For BaSrZr2O6 (Amm2), which biaxial strain in the (100) plane gives an effective electron mass of 0.680 mₑ, within 0.008 mₑ? Each run is a PBE calculation in SIESTA. The calculations can be done at 0, +0.8, +1.6 and +2.4 % and at no other setting.

First run: 0 %, giving 0.522 mₑ.

A value that is too low at an end setting leaves one direction open. The search takes that direction. +1.6 % gives 0.651 mₑ.

Go further in the same direction. At +2.4 %, the result is 0.684 mₑ.

The tolerance is met. The search stops here.